For WO3 (ReO3 type), the aim is a density of 6.887 g/cm³, within 0.010 g/cm³, and the biaxial strain in the (110) plane needed for it is sought through calculations with PBEsol in VASP. Runs could be performed at -1, 0, +1 and +2 % and at no other settings.

A first calculation at 0 % gives 6.971 g/cm³. Here the value was too high, and stretching a crystal usually lowers its density. The next setting chosen on that basis was +2 %, giving 6.804 g/cm³.

By a linear estimate from the last two runs, the target lies at about +1.0 %. At +1 %, the nearest setting available, the value is 6.887 g/cm³. The result falls within the tolerance, which concluded the search.